The aim here is a longitudinal speed of sound of 4.23 km/s for Sr (fcc), accurate to 0.08 km/s, and the setting to vary is the share of Sr replaced by Ca. All runs use PET-OMAD-S in UPET. We should keep in mind that runs can only be made at the following settings: 0, 33.3, 66.7, 83.3 and 100 %.

Starting at 33.3 %, we find 3.02 km/s. We are too low, but one run does not show which direction raises the value. A second run at 83.3 % gives 3.80 km/s. That moved toward the target without reaching it. The next run is further on, at 100 %, and gives 4.19 km/s. That lies within the tolerance of the target, so the search ends here.